For Zr2HfTiO8 (P-4m2), the pressure was sought at which the density equalled 7.208 g/cm³ to within 0.030 g/cm³. The runs used PBEsol in VASP. Only the settings 0, 4, 8 and 16 GPa were available for the runs.

Starting at 0 GPa, the calculated value was 6.954 g/cm³.

The run left the value too low. As pressure raises the density, the setting was moved to 8 GPa, and the result was 7.227 g/cm³.

This value was accepted as within the tolerance, which ended the search.

Interpolating between the runs, exactly 7.208 g/cm³ would have been reached at about 7.44 GPa.